Search for the strain along [001] under uniaxial stress that brings the density of TaMo3N4 (P2/m) to 10.56 g/cm³, within 0.01 g/cm³, using r2SCAN calculations in VASP. Possible settings for the runs: 0, +0.75, +1.5 and +2.25 % only.

At 0 % the result is 10.67 g/cm³.

As the value is too high and stretching a crystal usually lowers its density, the search moves to +0.75 %. This gives 10.63 g/cm³.

A straight line through the last two runs reaches the target at about +2.06 %. Nearest available setting is +2.25 %, which gives 10.56 g/cm³.

That meets the target of 10.56 g/cm³ within tolerance. No further runs needed.